Which of 13 crystals of space group P-6m2 has a Debye temperature within 20 K of 704 K? Candidates are calculated one by one with r2SCAN in the unnamed code.

Each candidate's mean atomic mass is known beforehand and is given in the table below.

```
candidate   mean atomic mass (u)
InCu2Sb                    90.92
TaNb2CN2                   67.80
Zr3MoN4                    53.21
TiMoN2                     42.96
RbSr2AsBr2                 82.57
Mo2AsP                     74.45
Mo2GeC                     69.14
Nb2WCN2                    68.28
HfNb2WN4                   75.52
VW2N3                      76.77
TiNbAlC                    44.94
ZrHfNb2N4                  63.94
ZrMo3N4                    54.39
```

The candidates are crystals of space group P-6m2. For such crystals of space group P-6m2, earlier results link a higher mean atomic mass with a lower Debye temperature in most cases. The choice relies on this link.

ZrMo3N4 is calculated first and gives 624 K. Below target. Next is TiNbAlC, chosen for its lower mean atomic mass (44.94 u), with the result 657 K. The value falls short of the target, so the search moves to a lower mean atomic mass. TiMoN2, at 42.96 u, gives 858 K. Result of the search: no match. To meet the target of 704 K, the wanted crystal should have a mean atomic mass between 42.96 u and 44.94 u, judging from the computed values and the rule used to choose candidates. No untried candidate lies in this range. The best result was 657 K, for TiNbAlC.